## Biaxial strain in the (100) plane and the mean nearest-neighbour distance of RbN2 (I4/mmm): locating a target value

We want the mean nearest-neighbour distance of RbN2 (I4/mmm) to be 1.717 Å, within 0.002 Å. The question is which biaxial strain in the (100) plane gives this. Calculations with PBEsol in VASP 6.6.1 answer it. A calculation is possible at -1.5, -0.75, 0, +0.75 and +1.5 %, but at no other setting.

At 0 %, the first calculation gives 1.726 Å. The value so far is too high. We know that stretching a crystal usually moves its atoms apart. So the next setting is -1.5 %, on the side this points to. It gives 1.709 Å.

Draw a straight line through the last two results. It meets the target near -0.79 %. We run at -0.75 %, the closest setting. The result is 1.718 Å. This is within the tolerance, so the search ends.